The task is set for Zn5Hg2TeS6 (R3m). At which biaxial strain in the (0001) plane does its in-plane stress come to -1.2 GPa, within 0.2 GPa? Calculations with r2SCAN+D3(BJ) in VASP are used to answer this. Runs are possible only at -2, -1, +1 and +2 %.

The starting point is +1 %. There, 1.1 GPa is found. The present value is too high. The side to search is set by a known relation: more stretching needs more tensile stress. Accordingly -2 % is used. It yields -2.4 GPa.

The last two runs are joined by a straight line. It meets the target at about -1.0 %. At -1 %, the nearest setting, -1.2 GPa is found. This is within the tolerance, and the search ends.